Calculations with PBE in GPAW are used to find the pressure that gives ZrIn2PbO6 (R32) a volume per atom of 13.627 Å³, with a tolerance of 0.030 Å³. Runs are available at 0, 1.5, 3 and 4.5 GPa and at no intermediate or further settings.

At 0 GPa, the first calculation gives 13.956 Å³. It is known that pressure lowers the volume per atom. With the current value too high, this points to 3 GPa as the next setting. The run gave 13.609 Å³.

The result is within the tolerance, which ends the search. In total, two runs were needed. Interpolated between the calculated points, the setting for exactly 13.627 Å³ is about 2.84 GPa.